Which of the crystals of space group Pmm2 has the wanted Debye temperature

The task is to find, among 11 crystals of space group Pmm2, one with a Debye temperature of 212 K, give or take 10 K. Each candidate is calculated in turn with PET-OMAD-S in UPET 0.3.1. Earlier calculations already give the mean nearest-neighbour distance of each candidate. The table below lists them.

| candidate | mean nearest-neighbour distance (Å) |
|---|---|
| Ti2WMoCN | 2.0373 |
| TaNbW2C2N2 | 2.1943 |
| VWN2 | 2.1050 |
| AlGa2InSb4 | 2.6772 |
| AlGaSbN | 2.1359 |
| TaNb3P4 | 2.5165 |
| GaIn3As3N | 2.4153 |
| AlGaSbAs | 2.5246 |
| BeCdSeS | 2.2719 |
| Nb2WMoAs4 | 2.5670 |
| In6Sb3AsP2 | 2.6735 |

Among crystals of space group Pmm2, a larger mean nearest-neighbour distance usually goes with a lower Debye temperature. The search uses this as a guide. First up is AlGaSbAs, with a result of 292 K. This is above the target. A candidate with a larger mean nearest-neighbour distance should help, and In6Sb3AsP2 has one, at 2.6735 Å. Its result is 214 K. That makes this crystal the answer. It took two runs to find it.